For Ga2O3 (R-3c), the strain along [11-20] under uniaxial stress is varied until the band gap comes to 2.69 eV, within 0.01 eV. The calculations use PBE+D3(BJ) in GPAW 26.7.0. Before these calculations, all structures were relaxed with PBEsol. No settings other than -2.4, -1.2, 0, +1.2 and +2.4 % can be run.

Run 1, at 0 %: 2.77 eV. The value is too high, and a single point gives no direction. A second run at -1.2 % gives 2.81 eV. The last two results, joined by a straight line, reach the target at about +2.4 %. At +2.4 %, the nearest available setting, the result is 2.61 eV. A straight line through the last two runs reaches the target at about +1.0 %. The nearest available setting is +1.2 %, which gives 2.69 eV. This matches the target within tolerance. Four runs in total.